Which share of S replaced by Te gives ZnHgSeS (P3m1) a lattice parameter c of 6.787 Å, within 0.020 Å? Runs with PBE in the unnamed plane-wave code are used to find it. Runs are available only at 0, 33.3, 66.7 and 100 %.

The first run, at 66.7 %, gives 7.114 Å.
The result is too high. To learn the direction, a second run is made at 100 %. It gives 7.277 Å.
The direction was wrong. At 33.3 %, on the other side, the result is 6.948 Å.
A linear estimate from the last two runs puts the target near 1 %. The closest setting is 0 %, which gives 6.793 Å.
This value lies close enough to the target of 6.787 Å. The search is complete.